Using PBEsol in the unnamed code, we searched for the biaxial strain in the (001) plane that brings the electron mean free path at 300 K of YPt3 (Cu3Au type) to 10.1 nm, with a tolerance of 0.1 nm. The set of settings we were able to run comprises -1, 0, +1 and +2 % and nothing else.

The first run, at +2 %, gave 9.5 nm. Since the first result was too low and had come from a setting at the edge of the range, every remaining candidate lay on a single side of it. The search moved to 0 %, and this run gave 10.8 nm. From a linear estimate based on the last two runs we expected the target at about +1.1 %, so we ran at +1 %, the closest setting available, and obtained 10.2 nm. This lies within the tolerance, so the search ended here after three runs.